We want to find the share of Al replaced by Ga at which the lattice parameter c of AlBN2 (P3m1) reaches 4.7112 Å, within 0.0080 Å. To answer this, we run LAK calculations in VASP. The settings open to us are limited to 0, 33.3, 66.7 and 100 %, so only these can be considered.

We begin at 100 %, which gives 4.8122 Å. Too high at the first, end-of-range setting. That leaves settings on one side only. The next, 33.3 %, gives 4.7136 Å. This value is close enough to the target, so the search is finished.